Finding a chosen volume per atom among crystals of four elements

This entry searches 10 crystals of four elements for one with a volume per atom of 23.3 Å³, within 0.5 Å³. Each candidate is calculated in turn with PBE in Quantum ESPRESSO.

The mean atomic mass of each candidate is already known and listed below.

\begin{tabular}{lrr}
\hline
candidate & structure & mean atomic mass (u) \\
\hline
TaNbGaCo3 & P-6m2 & 86.7 \\
Sc3In3B2N8 & P3m1 & 38.3 \\
YAl2BiO6 & P-3m1 & 44.8 \\
Be2InN2Cl & P-6m2 & 32.7 \\
ScAlGa2O6 & Cm & 30.7 \\
Hf2Ti3C2N3 & I4/mmm & 56.7 \\
LiLaTi2O6 & I-42m & 33.8 \\
Zn6B2C3O3 & Pmm2 & 35.6 \\
Hf2Pb2P3Cl3 & P-6m2 & 97.1 \\
Y2In3BP6 & Cm & 59.9 \\
\hline
\end{tabular}

As a guide, earlier results show that crystals of four elements with a higher mean atomic mass mostly have a larger volume per atom.

1. The search starts with Sc3In3B2N8, which gives 13.1 Å³.
2. That is too low, so the next candidate has a higher mean atomic mass: TaNbGaCo3, with 86.7 u. It gives 13.2 Å³.
3. That is below the target. Next comes Hf2Pb2P3Cl3, with a higher mean atomic mass of 97.1 u, and it gives 23.0 Å³.

That is close enough to 23.3 Å³, which makes this the crystal the search was after.